The aim is to find, by calculation with PET-OMat-S in UPET, the biaxial strain in the (100) plane for which the volume per atom of Ga3AlAs4 (I-42m) equals 24.13 Å³ within 0.02 Å³. Calculations are available at 0, +0.5, +1 and +1.5 % and at no other settings.

The first run, at 0 %, gives 23.75 Å³. The value so far is too low. Since stretching a crystal usually gives it more volume, the next setting is +1 %, which gives 24.02 Å³. A linear estimate from the last two results puts the target near +1.41 %. The closest setting that can be used is +1.5 %, where the result is 24.14 Å³. Since this falls within the tolerance, the search is complete.